### Search over biaxial strain in the (11-20) plane for a target mean nearest-neighbour distance in Ti6InPb (P-6m2)

We look for the biaxial strain in the (11-20) plane that gives Ti6InPb (P-6m2) a mean nearest-neighbour distance of 2.791 Å, to within 0.006 Å, using PET-OMAD-S in UPET 0.3.1. The setup allows runs at -3, -2, -1 and 0 % and at no other settings.

At 0 % the calculation returns 2.887 Å. We know that stretching a crystal usually moves its atoms apart. With the value too high, the next setting is −1 %, and it returns 2.821 Å.

The value moves toward the target but does not reach it, so we go further to −2 %: 2.790 Å. This is within the tolerance, so the search stops here. Between the runs, interpolation places exactly 2.791 Å at roughly −1.97 %.

All runs so far appear here in order:

```json
[
  {"strain (%)": 0, "mean nearest-neighbour distance (Å)": 2.887},
  {"strain (%)": -1, "mean nearest-neighbour distance (Å)": 2.821},
  {"strain (%)": -2, "mean nearest-neighbour distance (Å)": 2.790}
]
```